Target: a lattice parameter a of 3.288 Å for TaC (rock salt), within 0.006 Å. Setting: share of Ta replaced by Hf. Method: PET-OMat-S in UPET 0.3.1. The available settings are limited to 0, 33.3, 66.7 and 100 %.

Run one is at 66.7 % and comes out at 3.241 Å. The value is too low so far. One run is not enough to tell which direction helps, so we try 100 % next, which gives 3.284 Å. This result is within tolerance, and the search is done.